Calculations with PBE, run in VASP, are used to find the biaxial strain in the (001) plane that gives TeO2 (P2_12_12_1) a volume per atom of 16.61 Å³ within 0.04 Å³. Runs may be made at -1.5, -0.75, 0, +0.75 and +1.5 %. No other settings are possible.

The initial run at 0 % gives a value of 16.81 Å³. As stretching a crystal usually gives it more volume, and the present result is too high, the setting −0.75 % lies on the appropriate side. Its run gives 16.63 Å³. Since this is within the tolerance, the search is closed, having taken two runs in total.